The task is to find, among 8 crystals that contain oxygen, a crystal whose longitudinal speed of sound is 5.672 km/s within 0.100 km/s. Calculations with SevenNet-0 in SevenNet treat one candidate after another. The mean atomic mass of each candidate is already known and listed below.

```
candidate,mean atomic mass (u)
SiSbAsO7 (P6_3),33.68
V2AlGaO6 (R3),29.46
ZrHf2NbO8 (R3m),55.76
BeWO4 (F-43m),42.81
MnSiO3 (R-3),26.20
Rb2Sn2O5 (P4/mmm),54.26
Ca3GeO (Pm-3m),41.77
ScNbO4 (Cmmm),33.64
```

Earlier results for crystals that contain oxygen show that those with a higher mean atomic mass mostly have a lower longitudinal speed of sound. This guides the choice among the candidates. The calculation for MnSiO3, the first candidate, gives 7.834 km/s. To lower the result, we choose BeWO4, whose mean atomic mass of 42.81 u is higher. The calculation gives 5.674 km/s. This result lies within the tolerance, which identifies the crystal being searched for.